Target lattice parameter c of Al4GaInN6 (Cm): determination of the share of N replaced by S

Target: a lattice parameter c of 7.81 Å for Al4GaInN6 (Cm), within 0.03 Å, set by share of N replaced by S. Runs use PBE in VASP. The accessible settings are limited to 0, 5.56, 8.33 and 16.67 %.

The first run, at 16.67 %, gives 8.13 Å. The first run used an extreme setting and gave a value that is too high, which leaves settings on one side only. The next is 8.33 %, giving 7.83 Å. This meets the target within the tolerance, and no further runs are needed.